At what biaxial strain in the (010) plane would the in-plane stress of Cu8SbAs3 (Amm2) reach -1.77 GPa, within 0.20 GPa? Calculations with PBE in VASP 6.6.1 were used to find out. Only a fixed set of settings was available for the simulations: -1, -0.5, +0.5 and +1 %.

The initial run was made at -0.5 % and gave -0.82 GPa. With the current value too high, the search drew on a basic fact: more stretching needs more tensile stress. Following it, the next run was made at -1 % and gave -1.71 GPa. With that, the target of -1.77 GPa was met, and the search stopped.